Among 8 crystals that contain potassium, we look for an effective hole mass of 1.019 mₑ, within 0.040 mₑ. Calculations with LDA in VASP handle one candidate at a time. Each candidate's minimum direct gap is already known from past calculations. The table gathers them in one place.

\begin{tabular}{lr}
\hline
candidate & minimum direct gap (eV) \\
\hline
K4BrCl3 (Pmmm) & 4.4 \\
KNa5S6 (Amm2) & 1.6 \\
RbKGe2O3 (R-3m) & 1.1 \\
RbKPb2O3 (R-3m) & 1.4 \\
K3NaS2 (Fd-3m) & 1.7 \\
KLi2BN2 (I4/mmm) & 3.9 \\
CsKCdSe2 (P-4m2) & 1.2 \\
RbKIBr (R3m) & 3.7 \\
\hline
\end{tabular}

Earlier results for crystals that contain potassium show a pattern. Those with a larger minimum direct gap mostly have a larger effective hole mass. That helps steer the search.

The first candidate is K3NaS2. Its effective hole mass comes out at 2.539 mₑ. This is above the target. A candidate with a smaller minimum direct gap should help, and RbKGe2O3 has one, at 1.1 eV. Its result is 0.217 mₑ. Following a straight line through the last two points leads to a minimum direct gap of about 1.3 eV. Among the remaining crystals, RbKPb2O3 is closest, at 1.4 eV. It yields 0.255 mₑ. The result is too low. The next pick is KNa5S6, with a larger minimum direct gap of 1.6 eV. It returns 1.028 mₑ. It lies within the tolerance, so this is the crystal that was sought. The search took four runs.